## Finding the share of Se replaced by Cl at which ZnCdSe2 (P3m1) reaches a target maximum gap near the Fermi level

For ZnCdSe2 (P3m1), the share of Se replaced by Cl is sought at which the maximum gap near the Fermi level comes to 0.47 eV, with a tolerance of 0.02 eV. Each run is a PBEsol calculation in Quantum ESPRESSO 7.5. Calculations are available only at 0, 5.56, 12.5 and 25 %.

At 0 %, the starting point, the value is 0.63 eV.

A value that is too high at the extreme setting of the range leaves only one direction open. The search continued with 12.5 % and obtained 0.47 eV.

The result is close enough to 0.47 eV to lie within the tolerance, so the search stops here.